# Finding the pressure at which Mg3ZnO4 (P4/mmm) reaches a wanted lattice parameter a

At which pressure does the lattice parameter a of Mg3ZnO4 (P4/mmm) reach 2.90 Å, within 0.01 Å? We answer this with PBEsol calculations in VASP. Runs can be performed at 0, 5, 10 and 20 GPa, but not at any intermediate setting.

The first calculation, at 0 GPa, yields 2.99 Å.
Because pressure usually shortens the lattice parameters, a value that is too high points toward 5 GPa. That run gives 2.96 Å.
Going further in the same direction, to 10 GPa, yields 2.94 Å.
A straight line through the last two runs reaches the target at about 20.0 GPa. The nearest available setting, 20 GPa, gives 2.90 Å.
This matches the target of 2.90 Å within the tolerance, so the search ends.